### Search over strain along [010] under uniaxial stress for a target volume per atom of Au2PbSbP (Amm2)

The strain along [010] under uniaxial stress is sought at which the volume per atom of Au2PbSbP (Amm2) comes to 25.519 Å³, to within 0.030 Å³. Runs use PET-OMAD-S with UPET. Calculations are available only at 0, +1.2, +2.4 and +3.6 %.

First run: +1.2 %, giving 25.313 Å³.

The current result is too low, and stretching a crystal usually gives it more volume. The search therefore moves to +2.4 %. This gives 25.522 Å³.

This satisfies the tolerance. No more settings are tried.